I want to find the pressure at which MgAgSb (half-Heusler) has a mean nearest-neighbour distance of 2.76 Å, to within 0.01 Å. The runs use PET-OMAD-S in UPET. The setup allows runs at 0, 1.5, 3 and 6 GPa, with no settings in between or beyond these.

First run: at 6 GPa, the value is 2.73 Å. So far the result is too low. It is known that pressure usually brings the atoms closer together. That points to 3 GPa as the next setting, and it gives 2.76 Å. That is close enough to the target of 2.76 Å, and the search stops after two runs.